To see at which pressure Mg2GeSnO6 (R3) attains a density of 5.549 g/cm³, within 0.010 g/cm³, we run a sequence of calculations with PBEsol in VASP. The calculations are limited to a fixed set of settings, namely 0, 2, 4 and 8 GPa, and no values in between are available.

We begin at 0 GPa and obtain 5.299 g/cm³. The value so far is too low. Since pressure raises the density, the next setting should lie on the side this indicates, and so we take 2 GPa, which gives 5.364 g/cm³. A linear estimate from the last two runs puts the target at roughly 7.7 GPa. The nearest setting is 8 GPa, which gives 5.545 g/cm³. That meets the tolerance, and we can stop after three runs.